Calculations with PBEsol, run in VASP, were set up to find the pressure at which the band gap of GaCuO2 (R-3m) reached 1.051 eV, give or take 0.010 eV. Only a fixed set of settings was available for the simulations: 0, 2.5, 5, 7.5 and 10 GPa.

The search began at 0 GPa, which gave 0.930 eV. An extreme setting opened the search and produced a value below the target. The next step therefore went the only way left, to 5 GPa, where the result was 1.057 eV.

With that, the target of 1.051 eV was met, and the search stopped. Interpolated from the runs, the setting for exactly 1.051 eV came out at about 4.76 GPa.